Goal: a minimum direct gap of 1.13 eV for BaMoS4 (I4_1/a), within 0.02 eV, by choice of thickness of a film with (001) faces. The runs are done with PBEsol in GPAW 26.7.0 with local orbitals. Structure relaxation was done separately, with r2SCAN, before these runs. The choice of settings is limited to 4.1, 8.1, 12.2 and 16.2 Å.

A first run at 16.2 Å returns 1.06 eV.

The first result, taken at an end of the range, was too low. This leaves only one direction open. Running with 8.1 Å gives 1.26 eV.

We now know the answer lies between 8.1 Å and 16.2 Å. At 12.2 Å the result is 1.12 eV.

The deviation from the target of 1.13 eV is within the tolerance, so no further runs are needed.